**Biaxial strain in the (0001) plane as a control on the mean nearest-neighbour distance of WMoTe2Se2 (P-6m2)**

The aim is to find the biaxial strain in the (0001) plane at which WMoTe2Se2 (P-6m2) attains a mean nearest-neighbour distance of 2.639 Å, to within 0.001 Å. Calculations with PET-OMat-S+D3(BJ) in UPET provide the answer. Only the settings -0.75, 0, +0.75 and +1.5 % enter the calculations, so the answer must come from among them.

The first run, at +0.75 %, gives 2.634 Å.

The search now has a value that is too low. Because stretching a crystal usually moves its atoms apart, it turns to +1.5 %, and this run produces 2.639 Å. This is within the tolerance of the target value, so the search ends.